Goal: a transverse speed of sound of 2.443 km/s ± 0.010 km/s for Ti2GaFe3 (P6_3/mmc), by varying the share of Fe replaced by Co. Calculations: SevenNet-0, SevenNet 0.13.0. Runs are possible only at 16.7, 66.7, 83.3 and 100 %.

Start at 100 %, which gives 2.386 km/s. Since the first run, at an end setting, already gave a value that is too low, only one side is left. Next: 83.3 %, giving 2.449 km/s. This matches 2.443 km/s within the tolerance. The search ends after two runs.